Question: which of the 11 crystals of the Cu3Au type has a density of 11.00 g/cm³, within 0.40 g/cm³? The density is calculated with PBE in VASP, one candidate at a time.

The table gives the known mean atomic mass of each candidate.

```
candidate  mean atomic mass (u)
BaNa3                        52
RuB3                         33
BePt3                       149
TiW3                        150
ZnSb3                       108
HfBe3                        51
SnSe3                        89
HfMo3                       117
HfGe3                        99
Re3Te                       172
Li3Os                        53
```

Among crystals of the Cu3Au type, a higher mean atomic mass has mostly gone with a higher density in earlier results. The choice of candidate follows this trend.

First candidate: SnSe3, with a density of 6.38 g/cm³. Since the last result is too low, the next candidate has a higher mean atomic mass: HfMo3, at 117 u, giving 11.10 g/cm³. The target is 11.00 g/cm³, and this crystal meets it. Total: two runs.